**Determination of the share of Mg replaced by Zn that yields a target mean nearest-neighbour distance in Mg3Al2N4 (C2/c)**

The question addressed here is at which share of Mg replaced by Zn the mean nearest-neighbour distance of Mg3Al2N4 (C2/c) reaches 1.9583 Å, within 0.0050 Å. It is answered by PET-OMAD-S+D3(BJ) calculations in UPET. Calculations can be carried out only at 0, 16.7, 50, 83.3 and 100 %.

At 50 %, the first calculation yields 1.9305 Å. This is below the target. To establish which way the value changes, a second run is made at 83.3 %, with the result 1.9047 Å. A straight line through the last two runs reaches the target at about 14 %. The nearest available setting, 16.7 %, gives 1.9478 Å. The straight line through the two most recent results meets the target at roughly 0 %. At 0 %, the nearest setting that can be used, the calculation gives 1.9609 Å. The result is within the tolerance, so the search is complete after four runs.